Among 11 crystals of space group I-4, we searched for one with a band gap of 6.372 eV, within 0.200 eV, calculating the band gap with AM05 in VASP for one candidate at a time.

The following table lists the candidates together with their mean nearest-neighbour distance, taken from earlier calculations.

```json
[
  {"candidate": "Na2AlGaS4", "mean nearest-neighbour distance (Å)": 2.395},
  {"candidate": "ZnGa2S4", "mean nearest-neighbour distance (Å)": 2.292},
  {"candidate": "BAsO4", "mean nearest-neighbour distance (Å)": 1.513},
  {"candidate": "InAgGeSe4", "mean nearest-neighbour distance (Å)": 2.461},
  {"candidate": "Ga2CdO4", "mean nearest-neighbour distance (Å)": 1.897},
  {"candidate": "BeSO4", "mean nearest-neighbour distance (Å)": 1.500},
  {"candidate": "Ga4Ge2SeS", "mean nearest-neighbour distance (Å)": 2.436},
  {"candidate": "Be2SiSnN4", "mean nearest-neighbour distance (Å)": 1.809},
  {"candidate": "YScV2O8", "mean nearest-neighbour distance (Å)": 1.822},
  {"candidate": "BNO4", "mean nearest-neighbour distance (Å)": 1.394},
  {"candidate": "Ga2CdTe4", "mean nearest-neighbour distance (Å)": 2.666}
]
```

Candidates were chosen according to earlier findings for crystals of space group I-4, in which a larger mean nearest-neighbour distance mostly accompanied a smaller band gap.

For Ga4Ge2SeS, calculated first, the band gap came out as 0.505 eV. To raise the result, we selected BNO4, whose mean nearest-neighbour distance of 1.394 Å was smaller, and obtained 6.457 eV. The result met the target of 6.372 eV within the tolerance, and this crystal was taken as the one sought.